**Finding the strain along [0001] under uniaxial stress that gives Al2GaSbP2 (P3m1) the wanted mean nearest-neighbour distance**

Calculations with UPET at the PET-OMat-S level are employed to determine the strain along [0001] under uniaxial stress at which the mean nearest-neighbour distance of Al2GaSbP2 (P3m1) equals 2.4555 Å within 0.0010 Å. Calculations are available only at 0, +1, +2 and +3 %, so the answer has to be drawn from these settings.

The search begins at +1 %, where the result is 2.4360 Å. The result so far was too low, and since stretching a crystal usually moves its atoms apart, the next run used +3 %, which gave 2.4553 Å. Since this meets the target of 2.4555 Å within the tolerance, the search ended here, having required two runs in all.